# Screening crystals of space group Pmn2_1 for a target mean nearest-neighbour distance

The question is which of 13 crystals of space group Pmn2_1 has a mean nearest-neighbour distance of 2.6091 Å, to within 0.0300 Å. Candidates are calculated one after the other with PET-OMat-S in UPET. The mean atomic mass of each candidate needs no new calculation. It is given in the table below.

| candidate | mean atomic mass (u) |
|---|---|
| NiPdSn2 | 101 |
| Hf2SiC | 99 |
| TiWO5 | 45 |
| PdRuSi2 | 66 |
| AlCu2Sb | 69 |
| NiAuGe2 | 100 |
| VMnO4 | 28 |
| Cu2ZnSnS4 | 55 |
| Pt2GePb | 167 |
| Ag2PdSn | 110 |
| In2PN | 69 |
| Li2MnAlO4 | 20 |
| AlAgSe2 | 73 |

The choice among candidates rests on a trend seen earlier for crystals of space group Pmn2_1. There, a larger mean nearest-neighbour distance mostly accompanies a higher mean atomic mass.

1. The first candidate is AlAgSe2. Its mean nearest-neighbour distance comes out as 2.4239 Å.
2. This result is too low. A crystal with a higher mean atomic mass is taken next. This is Hf2SiC, with a mean atomic mass of 99 u, and it gives 2.3638 Å.
3. For Hf2SiC, the value moved the wrong way. The mean atomic mass alone does not determine the result. Further candidates are examined. Since the result is too low, a candidate with a higher mean atomic mass is chosen. Ag2PdSn has a mean atomic mass of 110 u and gives 2.8849 Å.
4. A linear estimate based on the two most recent results suggests a mean atomic mass of about 104 u. The nearest remaining crystal is NiPdSn2, whose mean atomic mass is 101 u. It gives 2.6233 Å.

It meets the target of 2.6091 Å within the tolerance. The search ends after four runs.